Here, 8 crystals that contain oxygen are candidates, and the task is to find one whose mean nearest-neighbour distance is 2.08 Å, within 0.01 Å. Mean nearest-neighbour distance is calculated for each in turn with PBEsol in Quantum ESPRESSO.

For every candidate, the mean atomic mass is known in advance:

| candidate | mean atomic mass (u) |
|---|---|
| Y2ScAg3O6 (C2/m) | 54 |
| La2O3 (P6/mmm) | 65 |
| Si4GeSnO12 (C2) | 28 |
| HfTi3O8 (Cm) | 38 |
| BaSr2CaZr4O12 (Imm2) | 45 |
| Ca3WO6 (R-3) | 40 |
| CsNb2SbO7 (P4/mmm) | 50 |
| La2ZnO4 (I4/mmm) | 58 |

Guiding the choice here is a trend from earlier results for crystals that contain oxygen, in which a higher mean atomic mass mostly comes with a larger mean nearest-neighbour distance.

First, La2ZnO4 is calculated, giving 2.14 Å. Y2ScAg3O6 follows, as its mean atomic mass of 54 u is lower and the last result was too high. The result is 2.09 Å. The search is complete, since this crystal's result is within the tolerance.